The task is to tune the biaxial strain in the (100) plane for Nb4AlN5 (C2/m) until its volume per atom is 10.18 Å³, give or take 0.02 Å³. Each run is a PBE calculation in the unnamed plane-wave code. The setting is limited to a fixed set. It can take -3, -2, -1 and 0 %, and nothing in between.

First run: 0 %. Result: 10.40 Å³. The current result is too high. We know that stretching a crystal usually gives it more volume. So we move to -2 %. The result there is 10.19 Å³. This meets the target of 10.18 Å³. The search took two runs.